# Dependence of the strain normal to the plane of YNiBi (half-Heusler) on biaxial strain in the (001) plane

Calculations with r2SCAN+rVV10, carried out in the unnamed plane-wave code, are used to find the biaxial strain in the (001) plane that brings the strain normal to the plane of YNiBi (half-Heusler) to 1.51 %, within 0.10 %. The data cover the settings -3, -1.5, +1.5 and +3 % and no others.

The search begins at −1.5 %, with a result of 0.70 %.

At this point the value is too low. From physics, a crystal that is stretched in a plane usually gets thinner across it, so −3 % comes next, with a result of 1.48 %. Here the result is close enough to 1.51 % to fall within the tolerance, which ends the search.